### BaHf2PbO6 (P4/mmm): adjusting the pressure to obtain a set lattice parameter a

The aim of this part was to find the pressure at which the lattice parameter a of BaHf2PbO6 (P4/mmm) reached 4.094 Å, within 0.003 Å. To answer this, calculations were run with PBEsol in the unnamed plane-wave code. Because runs were possible at 0, 2.5, 5 and 7.5 GPa only, the search was restricted to this set of settings.

At 0 GPa, the first calculation gave 4.139 Å. At this point the value was too high. From physics, pressure usually shortens the lattice parameters. Following this, 5 GPa was run next and gave 4.101 Å. The direction was right but the step was too small. A run further on, at 7.5 GPa, gave 4.084 Å. No setting met the tolerance. Neighbouring settings 5 GPa and 7.5 GPa gave results on either side of 4.094 Å, yet both were too far from it. Of the two, 5 GPa came closest with 4.101 Å. Interpolating linearly between them gave an estimate of about 6.0 GPa.